We want the pressure at which Al4GaP5 (Imm2) has a volume per atom of 21.413 Å³, give or take 0.030 Å³, and find it with GFN1-xTB in tblite 0.8.0. Any answer must be taken from the settings that can actually be run, which are 0, 0.5, 1 and 1.5 GPa.

We start at 0.5 GPa, which gives 21.473 Å³. The value so far is too high. Since pressure lowers the volume per atom, the next run moves to 1 GPa, which gives 21.324 Å³. The search ends without a match. 0.5 GPa and 1 GPa are adjacent settings whose results bracket 21.413 Å³, yet both fall outside the tolerance. 0.5 GPa comes closest, giving 21.473 Å³. Interpolating linearly between them puts the target at roughly 0.70 GPa.